**Selecting from crystals of space group P-43m by elastic constant C44**

The task is to find, among 13 crystals of space group P-43m, a crystal whose elastic constant C44 is 16.08 GPa, to within 4.00 GPa. Each candidate is calculated in turn with PBEsol in VASP. For each candidate, the formation energy is known from earlier calculations:

| candidate | formation energy (eV/atom) |
|---|---|
| Mg3Ag2S4 | -0.88 |
| In4Sb3As | -0.09 |
| Si7C | 0.17 |
| Si5Sn3 | 0.13 |
| Hf4CoIr3Sb4 | -0.88 |
| Ti4PdPt3Si4 | -0.92 |
| Li3NbS4 | -1.13 |
| LiBF4 | -2.92 |
| SnC7 | 1.30 |
| Be4Se3O | -1.06 |
| K4SnO4 | -1.36 |
| Si7Ge | 0.01 |
| Na3NbS4 | -1.04 |

For crystals of space group P-43m, a higher formation energy has mostly gone together with a higher elastic constant C44 in earlier results. We use this to decide which candidate to try.

We begin with Si5Sn3. Its elastic constant C44 comes out as 51.95 GPa.

Too high. In4Sb3As, with a lower formation energy of -0.09 eV/atom, comes next. It yields 27.25 GPa.

This is above the target. A lower formation energy should help. Mg3Ag2S4 has a formation energy of -0.88 eV/atom, and its result is 18.68 GPa.

This matches the target within the tolerance, so this crystal is the one we were looking for.